The biaxial strain in the (001) plane is sought at which BaSr2Ti3O9 (Cmmm) has a volume per atom of 12.718 Å³, with a tolerance of 0.020 Å³. Calculations with MACE-MPA-0 in MACE 0.3.16 decide the question. Calculations are available only at the following settings: -1, 0, +1 and +2 %.

Run 1: at 0 %, result 12.543 Å³. The setting +1 % is chosen next, since the value so far is too low and stretching a crystal usually gives it more volume. The calculation at +1 % gives 12.706 Å³. The deviation from 12.718 Å³ is within the tolerance. The search is complete after two runs.